# The biaxial strain in the (001) plane at which Ni5S8 (C2/m) reaches a given density

To find the biaxial strain in the (001) plane at which Ni5S8 (C2/m) has a density of 4.50 g/cm³ (within 0.01 g/cm³), calculations were run with MACE-MPA-0 using MACE 0.3.16. The settings covered by the runs are -2, -1, 0, +1 and +2 %. No other settings can be checked with this data.

The first setting tried is -1 %, and the result is 4.48 g/cm³.

So far the value is too low. It is known that stretching a crystal usually lowers its density. This points to -2 % as the next setting, and the run there gives 4.54 g/cm³.

The search stops here without a setting that fits. The neighbouring settings -2 % and -1 % give results on both sides of 4.50 g/cm³, but both are outside the tolerance. The closer of the two is -1 %, with 4.48 g/cm³. A straight line between them suggests about -1.3 % as the point where the target would be met.